### Step by step: setting the density of MgAg3 (Cu3Au type) with the biaxial strain in the (001) plane

For MgAg3 (Cu3Au type), we want to find the biaxial strain in the (001) plane at which the density comes to 8.132 g/cm³, within 0.005 g/cm³. We answer this with calculations using PET-OMat-S in UPET 0.3.1. The settings available to us are limited to -2.4, -1.6, -0.8 and 0 %, so the search has to stay within these values.

We begin at 0 %. This first run gives 8.046 g/cm³. The value so far is too low. We know that stretching a crystal usually lowers its density, so the next setting should lie on the side this points to. We try -0.8 %, which gives 8.090 g/cm³. A linear estimate from the last two runs puts the target at about -1.56 %. The nearest setting we can use is -1.6 %, which gives 8.129 g/cm³. Because this is within the tolerance, the search is finished after three runs.